## Finding the strain along [010] under uniaxial stress that gives AlGa3As3P (Amm2) a target volume per atom

For AlGa3As3P (Amm2), we search for the strain along [010] under uniaxial stress that gives a volume per atom of 22.851 Å³ within 0.020 Å³, using PBE in VASP. For this question, the data set offers runs at -1.6, -0.8, 0, +0.8 and +1.6 % and nowhere else.

The first run, at 0 %, gives 22.949 Å³.

The current value is too high, and stretching a crystal usually gives it more volume. The search therefore continues with -0.8 %, where it finds 22.846 Å³.

That matches the target of 22.851 Å³ within the tolerance, and the search ends after two runs.